**Minimum direct gap among crystals that contain selenium**

The aim is to find, among 16 crystals that contain selenium, one with a minimum direct gap of 1.266 eV within 0.100 eV. Candidates are calculated one after the other with r2SCAN in the unnamed code. For all candidates, the mean atomic mass is known in advance:

| candidate | mean atomic mass (u) |
|---|---|
| Mg2SeS (R3m) | 40 |
| Be4SeS3 (P-43m) | 26 |
| Ag2SeBr6 (Fm-3m) | 86 |
| Rb5CuSe3 (P-62m) | 81 |
| CaAlGaSe4 (I-4) | 65 |
| Cd5HgSe3S3 (P3m1) | 91 |
| ZnCd4Te4Se (R3m) | 110 |
| ZnCdSe2 (R3m) | 84 |
| ZnCd2Se3 (P3m1) | 88 |
| ZnBeSe2 (Pmn2_1) | 58 |
| ZnBiAsSe (R3m) | 107 |
| LiGa3As2Se2 (P-4m2) | 65 |
| CaAl4As4Se (R3m) | 53 |
| Se2C (C222_1) | 57 |
| Cu2AgPSe4 (I-42m) | 73 |
| AlCu2BSe4 (I-4) | 60 |

Among crystals that contain selenium, a higher mean atomic mass has mostly gone with a smaller minimum direct gap in earlier results, and the search uses this as a guide. The first candidate is ZnCd2Se3, with a minimum direct gap of 1.116 eV. The value is too low, so we turn to ZnCdSe2, whose mean atomic mass is lower at 84 u. Its result is 1.199 eV. With a result inside the tolerance, this is the crystal sought, found after two runs.